The aim is to find the biaxial strain in the (001) plane at which the mean nearest-neighbour distance of SiC7 (P-43m) reaches 1.6288 Å, to within 0.0010 Å. This is answered with Tersoff calculations in LAMMPS. Calculations can be run only at the following settings: -1, 0, +1 and +2 %.

At 0 %, the starting point, the result is 1.6164 Å. The value so far is too low. Since stretching a crystal usually moves its atoms apart, the next setting lies on the side this indicates, and +1 % gives 1.6227 Å.

A straight line through the last two runs reaches the target at about +2.0 %. The nearest available setting is +2 %, which gives 1.6291 Å. That lies within tolerance of the target of 1.6288 Å, and the search stops after three runs.

The table below gives each of the runs described above, in the order in which they were completed.

```
strain (%),mean nearest-neighbour distance (Å)
0,1.6164
1,1.6227
2,1.6291
```